Question: which of 14 crystals that contain bromine reaches a band gap of 2.70 eV, within 0.10 eV? I answer it one calculation at a time, with rev-vdW-DF2 in Quantum ESPRESSO 7.5.

The volume per atom of every candidate is already known from earlier calculations. I list them here.

| candidate | structure | volume per atom (Å³) |
|---|---|---|
| GeBr4 | P2_1/c | 34.28 |
| InCuBrCl | Amm2 | 25.01 |
| Cu2PBr | P-6m2 | 20.49 |
| SnBr4 | P2_1/c | 36.43 |
| SrSnBr4 | P4/nmm | 31.34 |
| InBr3 | C2/m | 31.61 |
| PdBr2 | R-3m | 23.94 |
| GePbPBr | Pmn2_1 | 25.60 |
| SnBr4 | P-43m | 36.45 |
| BeBr2 | Ibam | 26.42 |
| BiBr3 | P2_1/c | 35.96 |
| NbWP2Br2 | P-6m2 | 19.39 |
| TeBr | C2/m | 33.18 |
| WSbBr | P-6m2 | 22.25 |

Earlier results for crystals that contain bromine show that those with a larger volume per atom mostly have a larger band gap. I use this to choose candidates.

I begin with GePbPBr and get a band gap of 0.48 eV. That is below the target. Next is GeBr4, with a larger volume per atom of 34.28 Å³. Result: 2.64 eV. So this is the one, and I stop here.